The aim is to find the strain along [010] under uniaxial stress at which TiW3 (C2/m) has a transverse strain of 0.32 %, to within 0.07 %. Calculations use r2SCAN in VASP. The setting can take the values -2, -1, +1 and +2 %, and runs at intermediate settings are not possible.

The first run, at -2 %, gives 0.69 %. The value so far is too high. Since a crystal that is stretched in one direction usually shrinks across it, the next run moves to +1 %. It gives -0.34 %. A linear estimate from the last two runs puts the target near -0.9 %. We run at -1 %, the closest available setting, and obtain 0.35 %. With this, the target is met and the search is complete.

The runs from this report are summarised below in the order they were made.

```
strain (%)  transverse strain (%)
-2                           0.69
1                           -0.34
-1                           0.35
```